Biaxial strain in the (100) plane and the minimum direct gap of CuSbS2 (Pnma)

Problem: determine the biaxial strain in the (100) plane that gives CuSbS2 (Pnma) a minimum direct gap of 0.883 eV ± 0.020 eV. Method: PBEsol, as run in GPAW. The structures were not relaxed with the method used here but were obtained earlier with r2SCAN. Runs can be carried out at -2.4, -1.2, 0, +1.2 and +2.4 %, and at no other setting.

The search starts at 0 %. The result there is 0.651 eV. This is too low. One run does not show which direction to take, so a second run is made at +1.2 %, giving 0.535 eV.

A straight line through the last two runs reaches the target at about −2.4 %. The nearest available setting is −2.4 %, which gives 0.874 eV. Since this value is within the tolerance, no further run is needed. In total, the search took three runs.